Task: find the biaxial strain in the (110) plane at which BaTiO3 (P4mm) has an in-plane stress of 2.9 GPa, give or take 0.6 GPa. Each run uses MACE-MPA-0+D3(BJ) in MACE 0.3.16. We can only run the calculations at -2, -1, +1 and +2 %.

We start at -1 %. The result is -3.0 GPa. So far the value is too low. Since more stretching needs more tensile stress, the search moves to +1 %. The result is 2.6 GPa. That lies within the tolerance. The search is complete after two runs.